The task is to find, among 13 point defects in crystals that contain gallium, one with a change in volume per atom of 3.3 %, give or take 0.1 %. Each candidate is calculated in turn with PBE+D3(BJ) in GPAW. Earlier calculations already give the distance to the site's neighbours of each candidate. The table below lists them.

| candidate | crystal structure | defect | mean distance to neighbours (Å) |
|---|---|---|---|
| Ga4Te2SeS | P3m1 | 25% Sn | 2.9031 |
| Ga4Se3S | P3m1 | 6.25% Si | 2.3904 |
| GaIn3Se2S2 | P3m1 | Zn-doped, −3% biaxial strain in the (0001) plane, cell of 32 atoms | 2.4767 |
| Ga2In2SeS3 | P3m1 | Br-doped, cell of 32 atoms | 2.7839 |
| Ga2In2TeSe3 | P3m1 | 8.33% Cl | 2.7119 |
| Ga4TeSe3 | P3m1 | 8.33% As | 2.4437 |
| Ga2TeSe | P6_3mc | Ge-doped, cell of 32 atoms | 2.6294 |
| GaAlP2 | R3m | Ge-doped, +4.5% biaxial strain in the (0001) plane, cell of 28 atoms | 2.4832 |
| Ga3Te2Se | C2/m | Cd-doped, cell of 36 atoms | 2.7138 |
| GaIn3S4 | P3m1 | 6.25% Cl | 2.7147 |
| GaInS2 | R3m | Pb-doped, cell of 28 atoms | 2.9955 |
| Ga2In6Se5S3 | Pm | 10% Br | 2.7758 |
| GaIn3TeSe3 | P3m1 | As-doped, cell of 32 atoms | 2.4545 |

Earlier results for point defects in crystals that contain gallium show a pattern. Those with a larger distance to the site's neighbours mostly have a larger change in volume per atom. That helps steer the search.

The search opens with Ga4TeSe3 with 8.33% As. Its change in volume per atom is -0.3 %.

The result falls short. We turn to a crystal with a larger distance to the site's neighbours: Pb-doped GaInS2, at 2.9955 Å. Its result is 3.3 %.

The result falls within the tolerance. This is the crystal the search set out to find.